We want the pressure at which the mean nearest-neighbour distance of HfPbCO (P3m1) reaches 2.1352 Å, within 0.0020 Å. rev-vdW-DF2 calculations in CP2K 2026.2 answer this. We can run the calculation only at 0, 1.5, 3 and 6 GPa.

We start at 0 GPa. The result is 2.1437 Å.

Here pressure usually brings the atoms closer together. Our result is too high, so 3 GPa is the sensible next step. It yields 2.1271 Å.

We draw a straight line through the last two results. It hits the target near 1.5 GPa. We run at 1.5 GPa, the closest setting, and get 2.1350 Å.

This is close enough. We end the search here.